For SrZrO3 (cubic perovskite), the density is to be brought to 5.344 g/cm³, within 0.010 g/cm³, by varying the pressure. Calculations with PBE in VASP supply the values. The accessible settings are limited to 0, 2.5, 5 and 7.5 GPa.

At 0 GPa, the starting point, the result is 5.176 g/cm³.

The current result is too low, and pressure raises the density. This points to 2.5 GPa as the next setting. The run there gives 5.259 g/cm³.

By a linear estimate from the two most recent runs, the target lies at about 5.1 GPa. At 5 GPa, the nearest available setting, the result is 5.337 g/cm³.

The target was 5.344 g/cm³. This result is within the tolerance, so no further run is needed.